For AuBi (NiAs type), the question was at which share of Bi replaced by In its density would equal 12.5 g/cm³, within 0.1 g/cm³. It was answered with r2SCAN+SOC calculations run in the unnamed code. Only 0, 16.7, 50, 83.3 and 100 % were available as settings for the runs.

The search began at 16.7 %, which gave 12.8 g/cm³. The result lay above the target, and a second point was needed to find the direction. At 0 % the value was 13.1 g/cm³. The step had been in the wrong direction. A run at 50 %, on the opposite side, gave 12.4 g/cm³. This met the target within the tolerance. In all, three runs were made. Exactly 12.5 g/cm³ would have been reached at about 41.7 %, interpolating between the runs.

The table below lists all runs described above, in the order in which they were made.

| share replaced (%) | density (g/cm³) |
|---|---|
| 16.7 | 12.8 |
| 0 | 13.1 |
| 50 | 12.4 |